Among 12 crystals of space group P2/m, we look for a minimum direct gap of 1.5 eV, within 0.1 eV. Calculations with r2SCAN+rVV10 in VASP test the candidates one after another. All structures come from an earlier relaxation with PBEsol. Each candidate comes with a known mean atomic mass:

```
candidate   mean atomic mass (u)
ScAlSeS2                    43.0
ScInSeS2                    60.6
TiGe3O8                     32.8
TaVO5                       44.6
ScInCu2O4                   43.9
RbMg4ScAs4                  52.7
SrYbMg4Sb4                  84.5
AlInCu2O4                   41.6
SiGe3O8                     31.2
GaInCu2O4                   47.0
Nb2O5                       38.0
BaSrMg4Sb4                  80.9
```

A rule from earlier results applies to crystals of space group P2/m. Those with a higher mean atomic mass mostly have a smaller minimum direct gap. So the mean atomic mass guides the choice. We start with ScAlSeS2. The result is 0.2 eV. Below target, so the search turns to a lower mean atomic mass. SiGe3O8 has 31.2 u and gives 2.9 eV. A straight line through the last two results puts the target at a mean atomic mass of about 37.3 u. Of those left, Nb2O5 comes nearest, at 38.0 u. It gives 2.9 eV. The value is above the target. Next is AlInCu2O4, with a higher mean atomic mass of 41.6 u. It gives 1.5 eV. This is within the tolerance. It is the crystal we were looking for.